### Choosing one of the crystals that contain nitrogen by its minimum direct gap

The question here was which of the 10 crystals that contain nitrogen reaches a minimum direct gap of 4.4 eV to within 0.1 eV. I used LDA in the unnamed code and calculated the candidates one after the other. Earlier calculations give the mean nearest-neighbour distance for every candidate. I list them below.

```
candidate          mean nearest-neighbour distance (Å)
AlGa2N3 (P6_3mc)                                 1.902
Sc3GaN4 (Cmmm)                                   2.162
MgSiN2 (R3m)                                     1.770
GaAlN2 (P-4m2)                                   1.892
ZrSi5N8 (I-4)                                    1.746
HfSi2GeSn2N8 (Pm)                                1.828
Y2ScInN4 (R-3m)                                  2.318
GaInN2 (P3m1)                                    1.991
ScInN2 (P-3m1)                                   2.130
BN (Fmm2)                                        1.437
```

My choice was guided by a trend in earlier results for crystals that contain nitrogen: those with a larger mean nearest-neighbour distance mostly have a smaller minimum direct gap.

I began the search with HfSi2GeSn2N8 and obtained 1.7 eV. Because the result was too low, I looked for a smaller mean nearest-neighbour distance and chose BN at 1.437 Å. I got 4.4 eV. This crystal is the one I was looking for, so the search ended there.